## Finding the biaxial strain in the (0001) plane that gives GaInN2 (P3m1) a chosen mean nearest-neighbour distance

We want the mean nearest-neighbour distance of GaInN2 (P3m1) to come to 2.038 Å, within 0.002 Å, and ask which biaxial strain in the (0001) plane achieves this. The answer comes from MACE-MPA-0 calculations in MACE. The choice is restricted to -2.4, -1.2, 0, +1.2 and +2.4 %, since these are the only settings at which a run can be made.

The first run, at 0 %, gives 2.030 Å. So far the value is too low. Physics gives a clear hint here: stretching a crystal usually moves its atoms apart. Following that hint, we move to +2.4 % and obtain 2.047 Å. By a straight-line estimate from the two latest runs, we need about +1.1 %. The closest setting is +1.2 %, which gives 2.038 Å. This result lies within the tolerance, which completes the search.

To keep track of the procedure, the table below shows every run in turn, from the first to the last.

```
strain (%)	mean nearest-neighbour distance (Å)
0	2.030
2.4	2.047
1.2	2.038
```